# Adjusting share of O replaced by N to reach a target lattice parameter c in Nb4O5 (P4_2/nmc)

Calculations at the SevenNet-0 level in SevenNet are used here to find at which share of O replaced by N the lattice parameter c of Nb4O5 (P4_2/nmc) equals 4.8828 Å, within 0.0030 Å. At present, the calculations can be carried out at 0, 2.5, 5 and 10 % only.

At 10 %, the first result is 4.8923 Å. Starting from an end setting gave a result that is too high. The search therefore proceeds in the one direction left open, to 5 %, where the result is 4.8775 Å. No available setting gives a result within the tolerance. The target 4.8828 Å falls between the results for 5 % and 10 %, two neighbours, and 5 % comes closest at 4.8775 Å. Interpolating in a straight line gives about 6.8 %.